**A target density among crystals of space group Fmmm**

Among 14 crystals of space group Fmmm, the aim is to find one whose density equals 10.93 g/cm³ to within 0.40 g/cm³. Candidates are calculated one after another with PBE in VASP.

The candidates and their known mean atomic mass are listed in the table below.

```
candidate  mean atomic mass (u)
MoBr3                     83.92
BaCd3Se4                  98.81
TeF                       73.30
Ti2NbC3                   37.45
Ge2Sn3                   100.28
Hf4C                     145.19
Rh                       102.91
NaH4                       5.40
Mg2C                      20.21
BaMg2B2                   41.51
Ba                       137.33
Zr2C                      64.82
HCl                       18.23
Ti4Ru                     58.51
```

Within crystals of space group Fmmm, earlier results link a higher mean atomic mass to a higher density in most cases. The candidates are chosen accordingly.

The calculation for Ti2NbC3, taken first, yields 4.86 g/cm³. Because the result is too low, Rh is calculated next. Its mean atomic mass of 102.91 u is higher, and it yields 11.02 g/cm³. The crystal therefore meets the requirement, and no further candidate is examined.